**Finding the biaxial strain in the (0001) plane that gives Pb4TeSe2S (R3m) the wanted mean nearest-neighbour distance**

At what biaxial strain in the (0001) plane does the mean nearest-neighbour distance of Pb4TeSe2S (R3m) come to 3.0906 Å, to within 0.0010 Å? I looked for it with PBE, run in VASP. The settings available to me are -1, -0.5, 0, +0.5 and +1 %, and nothing in between.

At +1 %, the first result is 3.1071 Å. The current value is too high. The relevant fact here is that stretching a crystal usually moves its atoms apart. Following it, the next setting is +0.5 %. That run gives 3.1017 Å. A straight line through the last two runs reaches the target at about -0.53 %. The nearest available setting is -0.5 %, which gives 3.0902 Å. That is within the tolerance, so the search stops here.